# Selecting one of the films with (100) faces by its ionisation energy

Target: an ionisation energy of 6.10 eV ± 0.05 eV. Candidates: 9 films with (100) faces. Method: optB88-vdW, SIESTA 5.4.2, one candidate per run. The structures used here come from an earlier relaxation carried out with r2SCAN.

For each candidate, the band gap is already available from previous calculations, as follows.

| candidate | crystal structure | film | band gap (eV) |
|---|---|---|---|
| AlIn2As3(100) | I-4m2 | 8.4 Å | 1.1 |
| AlGa4As5(100) | Imm2 | 8.1 Å | 1.2 |
| Ge(100) | P4_32_12 | 14.8 Å, H-capped | 1.0 |
| Sr2TiSnO6(100) | P4/mbm | 11.3 Å | 2.3 |
| Mg2Cd2HgTeSe4(100) | C2 | 9.7 Å | 1.1 |
| LiC(100) | Immm | 10.9 Å | 3.3 |
| YClO(100) | P4/nmm | 5.8 Å | 3.8 |
| LaZnSbO(100) | P4/nmm | 6.3 Å | 0.3 |
| AlGa2Sb3(100) | Imm2 | 6.5 Å | 0.2 |

Earlier results for films with (100) faces show that those with a larger band gap mostly have a higher ionisation energy. This guides the choice of candidates.

LaZnSbO(100) is calculated first, giving an ionisation energy of 2.82 eV.

Too low. Moving to a larger band gap, the search takes YClO(100), whose band gap is 3.8 eV, and obtains 6.07 eV.

The result matches the target of 6.10 eV, so this crystal is the one looked for, found after two runs.